Searching among crystals of space group R-3m that contain nitrogen for a wanted band gap

The task is to find, among 9 crystals of space group R-3m that contain nitrogen, a crystal with a band gap of 1.52 eV, give or take 0.06 eV. Calculations with optB88-vdW, carried out in CP2K, are made for one candidate after another. Earlier calculations give the formation energy of each candidate, and these values are listed in the table below.

```json
[
  {"candidate": "GeSnN2", "formation energy (eV/atom)": 0.514},
  {"candidate": "HfGeN2", "formation energy (eV/atom)": -0.867},
  {"candidate": "Sr2N", "formation energy (eV/atom)": -0.739},
  {"candidate": "Ca2N", "formation energy (eV/atom)": -0.941},
  {"candidate": "ScGaN2", "formation energy (eV/atom)": -1.180},
  {"candidate": "ZrGeN2", "formation energy (eV/atom)": -0.768},
  {"candidate": "GaAlN2", "formation energy (eV/atom)": -0.803},
  {"candidate": "LuGaN2", "formation energy (eV/atom)": -1.063},
  {"candidate": "YGaN2", "formation energy (eV/atom)": -1.014}
]
```

For crystals of space group R-3m that contain nitrogen, earlier results suggest that the formation energy and the band gap tend to move in opposite directions: a higher formation energy mostly comes with a smaller band gap. This guides the choice of candidates.

For the first candidate, GeSnN2, the band gap is found to be 0.00 eV. The result falls short of the target. We therefore choose Sr2N, with its lower formation energy of -0.739 eV/atom, and the calculation gives 0.00 eV. Because the last value is too low, the next candidate should have a lower formation energy. ScGaN2, at -1.180 eV/atom, is chosen and yields 1.56 eV. This is within the tolerance around the target of 1.52 eV, so the crystal sought has been found.